## What biaxial strain in the (110) plane gives Co2SiO4 (spinel) the mean nearest-neighbour distance we want?

We want the biaxial strain in the (110) plane at which Co2SiO4 (spinel) has a mean nearest-neighbour distance of 1.7966 Å, to within 0.0005 Å, and we find it with PET-OMat-S calculations in UPET. The choice is limited to the settings that can actually be calculated, namely 0, +0.8, +1.6 and +2.4 %.

We start at +0.8 % and get 1.8001 Å. The value so far is too high. Since stretching a crystal usually moves its atoms apart, the next setting to try is 0 %, which gives 1.7967 Å. That is close enough, and the search ends.